## Finding the biaxial strain in the (11-20) plane that gives Ga6SbAs5 (P3m1) a chosen density

Here the density of Ga6SbAs5 (P3m1) should come out at 4.965 g/cm³, within 0.020 g/cm³. The unknown is the biaxial strain in the (11-20) plane. We search for it with PBEsol runs in GPAW. The available settings are 0, +1.5, +3 and +4.5 %. No others can be run.

A first calculation at 0 % gives 5.285 g/cm³. The current value is too high. It is known that stretching a crystal usually lowers its density. This points towards +1.5 %, which gives 5.180 g/cm³. On a straight line through the last two results, the target lies at about +4.6 %. At +4.5 %, the nearest available setting, we get 4.951 g/cm³. The result falls within the tolerance. No further runs are needed.